Calculations with PET-MAD-S 1.6 in UPET were run on one candidate at a time to find which of 12 crystals of space group P-3m1 that contain fluorine had an elastic constant C44 of 12 GPa, within 2 GPa.

Values of formation energy for each candidate, taken from earlier calculations, were as follows.

```
candidate   formation energy (eV/atom)
Rb4VGaF12                       -3.089
Ca2MgF6                         -4.052
Rb2LiRhF6                       -2.665
Rb4TaGaF12                      -3.270
Ba2CaF6                         -4.193
RbKZrF6                         -3.698
SrCa2F6                         -4.258
BaCa2F6                         -4.201
Rb4TiPtF12                      -2.992
Li2AgHF2                        -1.590
MgPb2F6                         -2.891
Al2GaF9                         -3.536
```

Candidates were picked using a trend seen in earlier results for crystals of space group P-3m1 that contain fluorine, where those with a higher formation energy mostly showed a lower elastic constant C44.

1. SrCa2F6 was calculated first and gave 44 GPa.
2. The result was above the target, so the next candidate had a higher formation energy. This was Rb4TaGaF12 (-3.270 eV/atom), which gave 11 GPa.

This crystal met the tolerance, and the search ended with it. In total, two runs were made.